**Finding the pressure at which SiPbP2 (R3m) reaches a target mean nearest-neighbour distance**

Question: at which pressure does the mean nearest-neighbour distance of SiPbP2 (R3m) reach 2.3306 Å, within 0.0020 Å? Calculations with rVV10 in the unnamed code answer it. Runs are possible only at 0, 2, 4 and 8 GPa.

Starting at 0 GPa, the calculation returns 2.3723 Å. Because pressure usually brings the atoms closer together, a value that is too high calls for a step toward 2 GPa. That run yields 2.3538 Å.

A linear estimate places the target at about 4.5 GPa. Since 4 GPa is the nearest available setting, the next run uses it and gives 2.3426 Å. A straight line through the last two results puts the target at roughly 6.1 GPa. At 8 GPa, the nearest setting available, the value is 2.3294 Å. The value falls within the tolerance. No further run is needed.